Task: among 13 crystals of space group P3m1, find one with a Fermi velocity of 7.336 ×10⁵ m/s, within 0.200 ×10⁵ m/s. Method: revTPSS. Program: VASP. One candidate per run. These calculations start from structures relaxed with another method, PBEsol. The table gives the known mean atomic mass of each candidate.

| candidate | mean atomic mass (u) |
|---|---|
| AlCoIr2 | 118 |
| PdPtBiSb | 158 |
| AlCo | 43 |
| Co2NiPt | 93 |
| AlCoCu2 | 53 |
| AlCoAg2 | 75 |
| CoNiPd | 75 |
| PdPtPbSb | 158 |
| Fe2CoNi | 57 |
| MnPbAsP | 92 |
| CoAg | 83 |
| GaInAsN | 68 |
| Co2NiRh | 70 |

Earlier data on crystals of space group P3m1: mean atomic mass and Fermi velocity mostly rise together. So a higher mean atomic mass points to a higher Fermi velocity. This guides the selection.

Start with AlCoIr2. The run gives 2.744 ×10⁵ m/s.

Too low. So the next candidate has a higher mean atomic mass. This is PdPtBiSb, at 158 u. Result: 7.267 ×10⁵ m/s.

The result is within the tolerance. This crystal is the answer. The search took two runs.